Target: a volume per atom of 13.78 Å³, within 0.20 Å³. Candidates: 12 crystals that contain oxygen. Method: LDA in VASP 6.6.1, one calculation at a time.

Known beforehand: the mean atomic mass of every candidate.

```
candidate                  mean atomic mass (u)
GaAgTeO (R3m)                              80.3
In2Si2O7 (C2/m)                            36.2
LuGaIn2O6 (R3)                             57.0
HfPbSO2 (P4/mmm)                           89.9
LaAlO3 (cubic perovskite)                  42.8
Mg2CdO3 (P-3m1)                            34.8
ScInSi2O7 (C2)                             29.8
MgSn2O4 (R3m)                              46.5
SrZr2PbO6 (P4/mmm)                         57.3
GeO2 (P4_12_12)                            34.9
TiPbO4 (Cmmm)                              53.2
Zr2HfTiO8 (Immm)                           44.7
```

Earlier data on crystals that contain oxygen help here. Those with a higher mean atomic mass tend to have a larger volume per atom. So the mean atomic mass points to the next candidate.

First candidate: TiPbO4, giving 11.89 Å³. The result is below the target. So the next pick is SrZr2PbO6, with a higher mean atomic mass of 57.3 u. It gives 13.86 Å³. The tolerance is met, so this is the crystal we wanted.